Which of 8 crystals of space group I4mm that contain oxygen has an effective hole mass of 0.5 mₑ, within 0.1 mₑ? We calculate the effective hole mass one candidate at a time with PBE+D3(BJ) in VASP.

We already have the band gap for all candidates from earlier calculations. Here they are:

| candidate | band gap (eV) |
|---|---|
| Bi4Br3ClO4 | 2.244 |
| BiSb3Br4O4 | 1.564 |
| Mg2SnPbO4 | 1.369 |
| Bi4BrCl3O4 | 2.473 |
| ZnSn3O4 | 1.259 |
| Bi3SbBr4O4 | 1.672 |
| ZnSnO2 | 1.162 |
| CaZnSn2O4 | 1.585 |

Past results for crystals of space group I4mm that contain oxygen point the way: a larger band gap has mostly come with a larger effective hole mass, and the choice follows from that.

Our first calculation is for BiSb3Br4O4 and gives 0.9 mₑ. Being too high, this points towards a smaller band gap. The candidate ZnSn3O4, with a band gap of 1.259 eV, gives 1.2 mₑ. With ZnSn3O4, the result went the wrong way despite the rule of thumb. The band gap is not the whole story, but we continue. Being too high, this points towards a smaller band gap. The candidate ZnSnO2, with a band gap of 1.162 eV, gives 0.5 mₑ. So this is the one, and no further candidates need checking.